The band gap of crystals of three elements and the search for a match

The task is to find which of 9 crystals of three elements has a band gap of 1.44 eV, give or take 0.06 eV. Each candidate is calculated in turn with HISS+SOC, using the unnamed plane-wave code. Before these calculations, each structure was relaxed with another method, r2SCAN+D3(BJ). The mean atomic mass of every candidate is already known and is listed in the table below.

```
candidate	structure	mean atomic mass (u)
SiGeS4	I4_1/a	38.16
C4S3Br4	P-1	42.17
C4S3F4	P-1	20.02
HfTiS4	P-3m1	59.10
HfSnS4	P-3m1	70.91
WMo3S8	Imm2	60.68
ZrHfS4	P-3m1	66.33
WMo3Se8	Imm2	91.95
SiGe3S8	I-42m	41.87
```

Among crystals of three elements, a higher mean atomic mass has mostly gone together with a smaller band gap in earlier results, and the search makes use of this. First in line is SiGeS4, with a result of 2.74 eV. To bring the value down toward the target, we take ZrHfS4, with a higher mean atomic mass of 66.33 u. Its result is 2.00 eV. Joining the last two results with a straight line points to a mean atomic mass near 87.65 u. The closest remaining candidate is WMo3Se8, at 91.95 u, which yields 1.42 eV. The target of 1.44 eV has now been reached closely enough, and this crystal ends the search after three runs.